We determine the share of Br replaced by Cl for which the band gap of MgBr2 (CdI2 type) comes to 4.37 eV, within 0.06 eV, by a sequence of calculations with PBE+D3(BJ) in VASP 6.6.1. At settings other than 0, 25, 75 and 100 %, no runs could be done.

At 25 %, the first calculation yields 4.59 eV.
The value lies above the target. To establish the direction of change, a further run is made at 75 %, which yields 4.94 eV.
The change moved the result away from the target, so the setting is taken to the other side, to 0 %. This gives 4.38 eV.
With this value the tolerance is met, and the search is complete.

All runs of this section are collected in the following table in chronological order.

```
share replaced (%)  band gap (eV)
25                           4.59
75                           4.94
0                            4.38
```